Volume per atom of LiAl (Fd-3m) as a function of strain along [110] under uniaxial stress

At what strain along [110] under uniaxial stress does the volume per atom of LiAl (Fd-3m) reach 15.30 Å³, within 0.02 Å³? Calculations with PBE+D3(BJ) in GPAW 26.7.0 are used to answer this. Calculations are available only at -2, -1, 0, +1 and +2 %.

The first run, at -1 %, gives 15.14 Å³. Given that stretching a crystal usually gives it more volume and that the present value is too low, the next run uses 0 %. Its result is 15.23 Å³. A straight line through the two latest runs meets the target at roughly +0.8 %. The next run is therefore at +1 %, the nearest available setting, giving 15.31 Å³. This meets the target of 15.30 Å³ within the tolerance, and no further runs are needed.